We vary the share of Ta replaced by Ti for TaC (rock salt). The goal is a volume per atom of 11.0 Å³, within 0.1 Å³. The calculations use PBEsol in VASP 6.6.1. The calculations can be done only at 0, 33.3, 66.7 and 100 %.

We begin with 66.7 %. This gives 10.3 Å³. The value falls short of the target. A second run is needed to see the trend. At 0 % we get 11.0 Å³. This value is close enough to the target. No further runs are needed.